The aim is to find, among 11 crystals that contain silver, one with a band gap of 0.453 eV, within 0.070 eV. Candidates are calculated one by one with r2SCAN in VASP.

Earlier calculations give the formation energy of each candidate:

\begin{tabular}{lrr}
\hline
candidate & structure & formation energy (eV/atom) \\
\hline
TaAlAgRu & F-43m & -0.114 \\
NiCu2Ag3Sn2 & Pmm2 & 0.092 \\
Ni3Ag3Sn2 & P4mm & 0.031 \\
MgAg2GeSe4 & I-42m & -0.531 \\
In2CuAgTe2Se2 & C2 & -0.442 \\
TiIn2Ag & P3m1 & 0.096 \\
MgAg2HgAs2S6 & P1 & -0.419 \\
AgBiI4 & Imma & -0.591 \\
ThCuAgS3 & Cmcm & -1.179 \\
Co3NiCu8Ag4 & P3m1 & 0.210 \\
CuAg2Sb & Pmn2\_1 & 0.118 \\
\hline
\end{tabular}

Among crystals that contain silver, earlier results link a higher formation energy to a smaller band gap in most cases. The search uses this.

Candidate one is Ni3Ag3Sn2, at 0.000 eV. This is too low, so the next candidate has a lower formation energy: In2CuAgTe2Se2, at -0.442 eV/atom. It gives 0.217 eV. The value falls short of the target, which points to a lower formation energy. AgBiI4, with -0.591 eV/atom, gives 1.278 eV. Since the result lies above the target, MgAg2GeSe4 comes next, with a higher formation energy of -0.531 eV/atom. Its value is 0.567 eV. After four runs, the search stops without a result. The results and the search rule place the wanted formation energy between -0.531 eV/atom and -0.442 eV/atom. None of the untried candidates lies in this interval. The nearest value came from MgAg2GeSe4: 0.567 eV.